**Determination of the shear strain between [001] and [110] that gives C (diamond) a specified minimum direct gap**

To establish the shear strain between [001] and [110] that gives C (diamond) a minimum direct gap of 7.43 eV, within 0.03 eV, a series of G0W0@HSE06 calculations is run in VASP 6.6.1. Structural relaxation had been performed separately, with r2SCAN, before the values reported here were computed. Calculations are available only at 0, +1.12, +2.25 and +3.38 %.

The first run, at 0 %, gives 7.82 eV. A value that is too high at the very edge of the range leaves only one direction open. Accordingly, +2.25 % is tried next, with a result of 7.44 eV. This lies within the tolerance, and no further runs are required.